Using UPET at the PET-OMat-S level, we search for the share of Ga replaced by Al that brings the density of GaInAsP (P3m1) to 4.133 g/cm³ within 0.030 g/cm³. The accessible settings are limited to 0, 33.3, 66.7 and 100 %.

At 33.3 %, the initial calculation yields 4.570 g/cm³. The value exceeds the target. Since a single run gives no direction, we try 66.7 % next, obtaining 4.350 g/cm³. Following a straight line through the latest pair of runs points to roughly 100 %. The calculation at 100 % returns 4.128 g/cm³. This value is within the tolerance, and the search stops here after three runs.